The aim is to establish, by SevenNet-l3i5 calculations in SevenNet, the biaxial strain in the (0001) plane at which the volume per atom of BePdF6 (R-3) equals 9.92 Å³ to within 0.03 Å³. Calculations can only be run at the following settings: -3.6, -2.4, -1.2 and 0 %.

Starting at 0 %, the value obtained is 10.46 Å³. With the current result too high, the search moves to -1.2 %, because stretching a crystal usually gives it more volume. The new value is 10.28 Å³. A straight line through the last two runs reaches the target at about -3.6 %. The nearest available setting is -3.6 %, which gives 9.92 Å³. That is close enough to the target, and the search stops at this point.